Which of the 8 crystals that contain ruthenium has a density of states near the Fermi level of 0.41 states/eV per atom, within 0.04 states/eV per atom? To answer this, candidates were calculated one after another with AM05 in SIESTA 5.4.2. Structural relaxation had been performed separately, using PBE, before the properties were calculated. The following table gives the known mean atomic mass of each candidate.

```
candidate    structure  mean atomic mass (u)
Ca2TaRuO6         I4/m                  45.8
CrRuCN             R3m                  44.8
Ru2Si         P6_3/mmc                  76.7
BaSrRu2O6         Imm2                  52.3
Pd3Ru3Si2Ge        P-6                  83.5
LaTiRuSnO6       F-43m                  50.3
La2AlRuO6         I4/m                  50.2
Fe2NiRu         P4/mmm                  67.9
```

For crystals that contain ruthenium, previous calculations indicate that those with a higher mean atomic mass mostly also have a higher density of states near the Fermi level, and the next candidate was chosen on this basis. We began with BaSrRu2O6, for which the density of states near the Fermi level was calculated to be 0.53 states/eV per atom. Since the value was too high, La2AlRuO6 was calculated next, its mean atomic mass of 50.2 u being lower. The result was 0.46 states/eV per atom. With the result above the target, the search moved to Ca2TaRuO6, whose mean atomic mass is lower at 45.8 u, and obtained 0.40 states/eV per atom. This crystal thus satisfies the target of 0.41 states/eV per atom and concludes the search.